**Finding the biaxial strain in the (001) plane that gives ZrSi4GeN8 (Pm) a target volume per atom**

Question: at which biaxial strain in the (001) plane does the volume per atom of ZrSi4GeN8 (Pm) reach 11.555 Å³, within 0.040 Å³? Calculations with GFN1-xTB in tblite 0.8.0 answer it. The only available settings are -3.6, -2.4, -1.2 and 0 %.

Starting at −1.2 % gives 11.797 Å³. The value so far is too high. Since stretching a crystal usually gives it more volume, the next run uses −2.4 %, which gives 11.623 Å³. Right direction, not far enough. Next is −3.6 %, which gives 11.446 Å³. The search ends without a match. Of −3.6 % and −2.4 %, whose results enclose the target 11.555 Å³, −2.4 % is closer with 11.623 Å³, but still outside tolerance. A linear estimate places the target at about −2.9 %.

The table lists every run from this page in the order it was made.

\begin{tabular}{lr}
\hline
strain (\%) & volume per atom (Å³) \\
\hline
-1.2 & 11.797 \\
-2.4 & 11.623 \\
-3.6 & 11.446 \\
\hline
\end{tabular}